Matching a desired shear modulus within a set of crystals that contain yttrium

We wish to identify which of 12 crystals that contain yttrium comes within 4.00 GPa of a shear modulus of 105.92 GPa. Each candidate is calculated separately in VASP with LDA.

Earlier calculations have already given the mean nearest-neighbour distance of every candidate. These values are collected in the following table.

```
candidate,structure,mean nearest-neighbour distance (Å)
YTaO4,I-4m2,2.00
Y3Mg2Tl,P-3m1,3.13
YPb3,Cu3Au type,3.37
YTaSi2O8,I-4m2,1.71
Y2Al3GaN6,P3m1,2.13
YAg,CsCl type,3.07
YScInN3,Imm2,2.27
YGaN2,P3m1,2.00
YSc2AlN4,P2/m,2.20
Y3InN4,R-3m,2.38
Y4Se3S,Pm-3m,2.80
YSn3,Cu3Au type,3.25
```

For crystals that contain yttrium, earlier results suggest a simple rule: where the mean nearest-neighbour distance is larger, the shear modulus is mostly lower. We let this rule guide the search.

A first calculation is made for YGaN2. The result is 37.90 GPa.

We are below the target, so we look for a smaller mean nearest-neighbour distance. The choice falls on YTaSi2O8, with 1.71 Å, which gives 103.12 GPa.

Its value matches the target of 105.92 GPa within the tolerance, so this crystal is the one we sought.